**Ni3PdSi2 (P-3m1): finding the pressure that gives a chosen change in volume per atom**

For Ni3PdSi2 (P-3m1) I wanted the pressure at which the change in volume per atom reaches -1.940 %, within 0.100 %. I searched for it with PBE calculations in GPAW. The settings are limited to 1.5, 3, 4.5 and 6 GPa, so any run has to use one of them.

The search began at 3 GPa, with a result of -1.573 %.

The value is too high, and one run alone does not show the direction. A second run at 4.5 GPa gave -2.301 %. This search ended without a match. 3 GPa and 4.5 GPa are next to each other among the available settings, and their results enclose -1.940 %, yet both fall outside the tolerance. I record 4.5 GPa as the closest, with -2.301 %. Interpolating linearly between them puts the target at about 3.8 GPa.